Among 10 crystals of space group Pm-3m we look for a crystal whose density is 6.45 g/cm³ to within 0.10 g/cm³. Each candidate is calculated separately with r2SCAN+D3(BJ), using VASP 6.6.1. The following table gives the known mean atomic mass of every candidate.

```
candidate  mean atomic mass (u)
Sr4SeS3                    65.7
Si                         28.1
As                         74.9
Te                        127.6
Ba3PbO                    127.0
Na4BrCl3                   34.8
Ba4TeS3                    96.6
Li3AgCl4                   33.8
Li3AgBr4                   56.0
Ba4Te3S                   120.5
```

The choice is guided by a trend seen in earlier results for crystals of space group Pm-3m: where the mean atomic mass is higher, the density is mostly higher. The search begins with Te, and the result is 6.67 g/cm³. A candidate with a lower mean atomic mass should bring the value down. The next one is Ba4Te3S, whose mean atomic mass is 120.5 u, and it gives 4.89 g/cm³. Joining the last two results by a straight line gives a mean atomic mass of about 126.7 u for the target. Among those left, Ba3PbO is closest, at 127.0 u, and it gives 6.48 g/cm³. Since this value is within the tolerance of the target, the crystal is the one sought, found after three runs.